# Finding the share of Zr replaced by Ta that gives Zr6NiGe2 (P-62m) a target Debye temperature

This search asks at which share of Zr replaced by Ta the Debye temperature of Zr6NiGe2 (P-62m) reaches 335 K, within 2 K. PET-OMat-S calculations in UPET answer it. For this question, the data set offers runs at 33.3, 50, 83.3 and 100 % and nowhere else.

We start at 50 % and obtain 332 K. Since the value is too low and one run gives no direction, the next run goes to 33.3 %. It returns 340 K. Between 33.3 % and 50 % the result passes the target of 335 K, but both values stay outside the tolerance and no further setting is available. The best result is 332 K, at 50 %. A straight line through the two results reaches the target at about 44 %.